The question is which of 11 films that contain gallium has an ionisation energy of 5.627 eV, within 0.050 eV. I calculated the ionisation energy one candidate at a time with PBE+D3 in CP2K 2026.2. I took the crystal structures from an earlier relaxation with PBE and did not relax them again.

Earlier calculations give the band gap of each candidate, listed in the table below.

```
candidate           crystal structure    film  band gap (eV)
GaInAsN(11-20)                    R3m   5.6 Å           0.17
GaAl3N4(11-20)                   P3m1   7.9 Å           2.38
GaInBi2(11-20)                   P3m1   7.0 Å           0.36
AlGa3Bi2As2(010)                   Cm  10.8 Å           0.44
Ga4SbAsP2(11-20)                  R3m   6.1 Å           0.31
GaInSb2(11-20)                    R3m   6.8 Å           0.19
Ga2In2AsP3(11-20)                 R3m  10.2 Å           1.00
Al2GaSb3(11-20)                  P3m1   8.8 Å           0.76
GaP(11-20)                   wurtzite   5.8 Å           1.17
GaInAsP(010)                       Cm   8.2 Å           1.31
Al2Ga3As3P2(11-20)                R3m   4.0 Å           1.86
```

For films that contain gallium, earlier results show that those with a larger band gap mostly have a higher ionisation energy, so I used that to guide the choice.

1. I started with GaAl3N4(11-20), which gives 5.704 eV.
2. This is too high, so a crystal with a smaller band gap is next: Al2Ga3As3P2(11-20), with 1.86 eV. It gives 5.608 eV.

So this crystal is the answer, after two runs.